# Picking a crystal by its surface energy from films with (110) faces

The task: among 15 films with (110) faces, find one with a surface energy of 0.47 J/m², within 0.05 J/m². Each candidate takes a SevenNet-0+D3(BJ) calculation in SevenNet 0.13.0, run one after another. We start from the mean nearest-neighbour distance values of the candidates, which come from earlier calculations:

\begin{tabular}{lrrr}
\hline
candidate & crystal structure & film & mean nearest-neighbour distance (Å) \\
\hline
LiCl(110) & rock salt & 3.6 Å & 2.31 \\
GaSb(110) & zinc blende & 6.4 Å & 2.63 \\
YScN2(110) & P4/mmm & 9.4 Å & 2.24 \\
SiGeO4(110) & C222\_1 & 10.0 Å & 1.66 \\
GaCuSe2(110) & I-42d & 5.9 Å & 2.37 \\
InP(110) & zinc blende & 12.6 Å & 2.53 \\
Cs3I2Br(110) & P4/mmm & 9.4 Å & 3.82 \\
ZnO(110) & zinc blende & 4.8 Å & 1.91 \\
SnS2(110) & Pa-3 & 6.8 Å & 2.41 \\
SrB6(110) & Pm-3m & 5.9 Å & 1.89 \\
ZrNF(110) & half-Heusler & 9.1 Å & 2.15 \\
Y2Si2O7(110) & C2/m & 16.3 Å & 1.75 \\
MgSe(110) & zinc blende & 8.4 Å & 2.52 \\
Ba2YNbO6(110) & Fm-3m & 5.9 Å & 2.13 \\
AlAs(110) & zinc blende & 12.2 Å & 2.44 \\
\hline
\end{tabular}

We can use a trend from earlier results: in films with (110) faces, a larger mean nearest-neighbour distance usually comes with a lower surface energy.

The first candidate is SnS2(110), with a surface energy of 0.18 J/m².

This lies below the target. A crystal with a smaller mean nearest-neighbour distance comes next, namely Ba2YNbO6(110) (2.13 Å), and the result is 1.36 J/m².

From the last two results, a linear estimate gives a mean nearest-neighbour distance of about 2.34 Å. We take LiCl(110), the nearest remaining crystal at 2.31 Å, and get 0.44 J/m².

LiCl(110) gives 0.44 J/m², close enough to 0.47 J/m², so the search ends here after three runs.